## Which of the crystals of space group C2 that contain sulfur has the wanted density

Problem: which of the 10 crystals of space group C2 that contain sulfur has a density of 8.22 g/cm³, to within 0.10 g/cm³? The density is calculated with PBEsol in VASP, one candidate at a time.

The table gives the known mean atomic mass of each candidate.

| candidate | mean atomic mass (u) |
|---|---|
| NaAl2Ag3B2S8 | 42.42 |
| Al2Ag2SeS3 | 55.61 |
| Na3Al2AgB2S8 | 31.81 |
| Al2Cu2SeS3 | 44.53 |
| GeSnSe2S2 | 68.90 |
| Li2In2Te3S | 82.30 |
| Tl2Fe2Ni2Te3S | 105.27 |
| ZnGa2Se2S2 | 60.98 |
| Al2Au2SeS3 | 77.88 |
| In2Cu2TeS3 | 72.56 |

In earlier results for crystals of space group C2 that contain sulfur, the mean atomic mass and density mostly rise together, a higher mean atomic mass going with a higher density. This shapes the choice. The first candidate is Al2Au2SeS3. Its density comes out at 6.21 g/cm³. The value is too low. Moving to a higher mean atomic mass, Tl2Fe2Ni2Te3S (105.27 u) gives 8.19 g/cm³. That matches the target within the tolerance, and the search is complete after two runs.